This section finds the pressure giving KF (rock salt) a lattice parameter a of 5.0015 Å, within 0.0200 Å, using MS2 calculations in GPAW 26.7.0. Runs exist for 0, 4, 8 and 12 GPa only. Other settings are not covered.

The first run, at 4 GPa, gives 5.1594 Å. Value so far: too high. Physically, pressure usually shortens the lattice parameters. The search therefore moves to 8 GPa, with the result 5.0496 Å. The previous step was too small. Going further, to 12 GPa, gives 4.9654 Å. Result: no setting within the tolerance. Neighbouring settings 8 GPa and 12 GPa give values on either side of 5.0015 Å. The nearer one is 12 GPa, at 4.9654 Å. Interpolating linearly, 5.0015 Å would be reached at about 10.3 GPa.